## Selecting from films with (11-20) faces a crystal with a wanted surface energy

Task: search 11 films with (11-20) faces for a surface energy of 0.71 J/m² within 0.07 J/m², running SevenNet-0 in SevenNet for one candidate at a time. Start from mean nearest-neighbour distance, known for each candidate from earlier calculations.

```json
[
  {"candidate": "Ga2InSb2As(11-20)", "crystal structure": "P3m1", "film": "4.3 Å", "mean nearest-neighbour distance (Å)": 2.58},
  {"candidate": "Pb2SeS(11-20)", "crystal structure": "R-3m", "film": "4.3 Å", "mean nearest-neighbour distance (Å)": 2.75},
  {"candidate": "MgZnSeS(11-20)", "crystal structure": "P3m1", "film": "6.0 Å", "mean nearest-neighbour distance (Å)": 2.38},
  {"candidate": "TiMoC(11-20)", "crystal structure": "P3m1", "film": "7.5 Å", "mean nearest-neighbour distance (Å)": 2.05},
  {"candidate": "MgZnO2(11-20)", "crystal structure": "R3m", "film": "6.5 Å", "mean nearest-neighbour distance (Å)": 1.93},
  {"candidate": "NbVCN(11-20)", "crystal structure": "P3m1", "film": "5.8 Å", "mean nearest-neighbour distance (Å)": 1.97},
  {"candidate": "NiSe(11-20)", "crystal structure": "R3m", "film": "14.8 Å", "mean nearest-neighbour distance (Å)": 2.35},
  {"candidate": "MnCoGe(11-20)", "crystal structure": "P6_3/mmc", "film": "4.1 Å", "mean nearest-neighbour distance (Å)": 2.42},
  {"candidate": "NaTiO2(11-20)", "crystal structure": "R-3m", "film": "7.5 Å", "mean nearest-neighbour distance (Å)": 2.07},
  {"candidate": "MoB2(11-20)", "crystal structure": "P6/mmm", "film": "7.5 Å", "mean nearest-neighbour distance (Å)": 1.95},
  {"candidate": "ScGaHgO4(11-20)", "crystal structure": "R3m", "film": "8.3 Å", "mean nearest-neighbour distance (Å)": 1.98}
]
```

Use the trend found earlier for films with (11-20) faces: a larger mean nearest-neighbour distance mostly means a lower surface energy.

The search begins with MgZnO2(11-20), giving 1.12 J/m². The result is above the target, so we move to a larger mean nearest-neighbour distance and take NaTiO2(11-20), at 2.07 Å. Result: 0.76 J/m². This is the crystal sought, found after two runs.